**A search over thickness of a film with (111) faces for a target density of states near the Fermi level in YGa3 (Cu3Au type)**

This protocol describes a search for the thickness of a film with (111) faces at which the density of states near the Fermi level of YGa3 (Cu3Au type) equals 0.560 states/eV per atom within 0.010 states/eV per atom. All runs use r2SCAN in GPAW. No settings other than 7.3, 9.7, 12.2 and 14.6 Å can be used for a run.

Run 1 is made at 9.7 Å. Result: 0.394 states/eV per atom. The value is below the target. A single run does not show the direction, so we try 12.2 Å next and obtain 0.330 states/eV per atom.

The last step went the wrong way. We turn around and try 7.3 Å, on the other side. It gives 0.567 states/eV per atom. This is within tolerance. The answer is 7.3 Å, where the value is 0.567 states/eV per atom (target 0.560 states/eV per atom, three runs in total).